Screening crystals that contain antimony by density

This memo tracks a search through 13 crystals that contain antimony for a density of 5.60 g/cm³, within 0.10 g/cm³. Each candidate is run separately with PBE in VASP. For reference, the known values of mean atomic mass are:

```
candidate	mean atomic mass (u)
RbSb2S4 (P-1)	65.3
Al8In2Sb5P5 (Cm)	60.5
Ga4Sb3P (P-43m)	84.4
Sn2SbBr (R-3m)	109.8
BiSbTe3 (C2)	142.7
Ga4In4Sb4As3P (P3m1)	92.6
GeSnSb2Se5 (Cm)	92.2
Cs4BiSbCl12 (P-3m1)	71.5
Y3SbC (Pm-3m)	80.1
In4Sb3As (P3m1)	112.4
Mo2SbS2 (P2_1/m)	75.6
InCu2Sb (P-6m2)	90.9
Ba2VSbO6 (Pm)	54.3
```

Earlier results for crystals that contain antimony show that a higher mean atomic mass mostly goes with a higher density. We use that to guide the choice.

We start with GeSnSb2Se5. Its density is 5.35 g/cm³. The result is below target, so a higher mean atomic mass is called for. Ga4In4Sb4As3P has 92.6 u and comes out at 5.23 g/cm³. Ga4In4Sb4As3P moved us further from the target, contrary to the rule of thumb. So mean atomic mass alone does not decide it, and we continue. We fell short, so the next pick has a higher mean atomic mass. That is Sn2SbBr, with 109.8 u, giving 5.64 g/cm³. The search is done, since this crystal is the match. Total: three runs.